At which biaxial strain in the (010) plane does the mean nearest-neighbour distance of Al5GaN6 (Cm) come to 1.897 Å, to within 0.001 Å? Calculations with PBE in VASP are used to find out. Permitted settings for the runs: -1.5, -1, -0.5 and 0 %.

The first run, at 0 %, gives 1.905 Å. Given that the present value is too high and that stretching a crystal usually moves its atoms apart, the appropriate next setting is −1 %. It gives 1.897 Å. The deviation from the target is within the tolerance, which ends the search.